Out of 14 crystals that contain sulfur, the search looks for one with a volume per atom of 26.7 Å³ ± 0.5 Å³. Each candidate is calculated in turn with PET-OMat-S in UPET 0.3.1. Listed below is the mean atomic mass of each candidate, which is known beforehand.

| candidate | structure | mean atomic mass (u) |
|---|---|---|
| Ba3SeS2 | P-3m1 | 92.51 |
| Zn4Se3S | R3m | 66.31 |
| Co9S8 | Fm-3m | 46.29 |
| Mg4TeSeS2 | P3m1 | 45.99 |
| Cd3SeS2 | I-4m2 | 80.05 |
| AlGaCdTe2S2 | C2 | 75.49 |
| Li2CuTeS3I | Cm | 53.51 |
| MgHg3SeS3 | R3m | 100.15 |
| Cd2HgSe2S | P3m1 | 102.57 |
| NaBiS2 | R-3m | 74.02 |
| ZnBiS | Pnma | 102.14 |
| Ba4Te3S | Pm-3m | 120.52 |
| ZnSn2Pb3S6 | P4mm | 93.06 |
| HgPbS2 | P3m1 | 117.98 |

The search draws on a tendency seen in earlier results for crystals that contain sulfur, where those with a higher mean atomic mass mostly also have a larger volume per atom. ZnBiS is taken first. Its volume per atom comes out as 27.7 Å³. The value is above the target. Next comes a crystal with a lower mean atomic mass: ZnSn2Pb3S6, at 93.06 u. Its result is 25.3 Å³. The straight line through the two most recent results reaches the target at a mean atomic mass of about 98.36 u. MgHg3SeS3, whose mean atomic mass of 100.15 u is nearest, yields 26.9 Å³. As the result falls within the tolerance, this crystal is the one the search was for.